# Finding a crystal with a set electron affinity among films that contain tin

We have 15 films that contain tin and want one with an electron affinity of 5.93 eV, allowing 0.10 eV. Calculations with WC in SIESTA are made for one candidate at a time. We start from values of mean nearest-neighbour distance that were already calculated for every candidate:

<table>
<tr><th>candidate</th><th>crystal structure</th><th>film</th><th>mean nearest-neighbour distance (Å)</th></tr>
<tr><td>SnO2(001)</td><td>rutile</td><td>4.8 Å</td><td>2.004</td></tr>
<tr><td>Ge4SnTe4S(11-20)</td><td>R3m</td><td>6.3 Å</td><td>2.664</td></tr>
<tr><td>GeSnTe2(110)</td><td>P4/mmm</td><td>12.2 Å</td><td>2.885</td></tr>
<tr><td>ZnSnF6(10-10)</td><td>R-3</td><td>7.6 Å</td><td>1.956</td></tr>
<tr><td>SnPbSeS(11-20)</td><td>R3m</td><td>8.4 Å</td><td>2.732</td></tr>
<tr><td>Sn2Sb2Se5(010)</td><td>Cm</td><td>5.9 Å</td><td>2.674</td></tr>
<tr><td>ZnSnTeC(11-20)</td><td>R3m</td><td>3.8 Å</td><td>2.158</td></tr>
<tr><td>MgSnN2(11-20)</td><td>P-6m2</td><td>7.5 Å</td><td>2.126</td></tr>
<tr><td>Sr2SnO4(110)</td><td>Cmce</td><td>10.4 Å</td><td>2.160</td></tr>
<tr><td>SnS2(110)</td><td>I-42d</td><td>7.8 Å</td><td>2.371</td></tr>
<tr><td>GeSnO4(100)</td><td>Cmmm</td><td>9.7 Å</td><td>1.933</td></tr>
<tr><td>Cu2SnTe3(010)</td><td>Imm2</td><td>6.4 Å</td><td>2.574</td></tr>
<tr><td>SnPbTeS(11-20)</td><td>R3m</td><td>4.3 Å</td><td>2.752</td></tr>
<tr><td>SnS(110)</td><td>Pnma</td><td>7.5 Å</td><td>2.645</td></tr>
<tr><td>Sn2SbCl(11-20)</td><td>R-3m</td><td>9.0 Å</td><td>2.863</td></tr>
</table>

A useful guide comes from earlier results for films that contain tin. Those with a larger mean nearest-neighbour distance mostly have a smaller electron affinity, so we pick candidates with this in mind.

Our first candidate, SnPbSeS(11-20), has an electron affinity of 3.49 eV.

Since we are below the target, we choose a crystal with a smaller mean nearest-neighbour distance. ZnSnF6(10-10), at 1.956 Å, gives 6.24 eV.

By a straight-line estimate, we want a mean nearest-neighbour distance of about 2.043 Å. The remaining candidate closest to this is SnO2(001), at 2.004 Å, and it gives 5.91 eV.

This is the crystal we were looking for, and the search ends here after three runs.